# A screen of crystals that contain beryllium by band gap

To find a crystal with a band gap of 5.518 eV, within 0.300 eV, candidates from a set of 14 crystals that contain beryllium are calculated one by one. The calculations use PBE+D3(BJ) in VASP.

The table below lists the formation energy of each candidate, taken from earlier calculations.

| candidate | formation energy (eV/atom) |
|---|---|
| BeI2 (Ibam) | -0.797 |
| BeO (rock salt) | -2.346 |
| Li2Be2CS (P4mm) | -0.512 |
| Be2BiI (P3m1) | 0.278 |
| BePbN2 (P-6m2) | 1.238 |
| Be3HgO4 (I-42m) | -1.891 |
| BeBr2 (Ibam) | -1.177 |
| Be2BiBr (P3m1) | 0.259 |
| BeCl2 (Ibam) | -1.480 |
| Be2Br3Cl (Cm) | -1.251 |
| Be3CS (P3m1) | -0.123 |
| Be2BrCl3 (Cm) | -1.402 |
| Be2PI (P3m1) | -0.241 |
| BeTe (rock salt) | 0.148 |

Within crystals that contain beryllium, previous results show an opposite trend between the two properties: as the formation energy increases, the band gap mostly decreases. The next candidate is chosen with this in mind.

Be2BrCl3 is calculated first, with a result of 6.074 eV. The last result is too high, so a crystal with a higher formation energy is next: Be2Br3Cl, whose formation energy is -1.251 eV/atom. It gives 5.509 eV. This is the crystal that was looked for, found after two runs.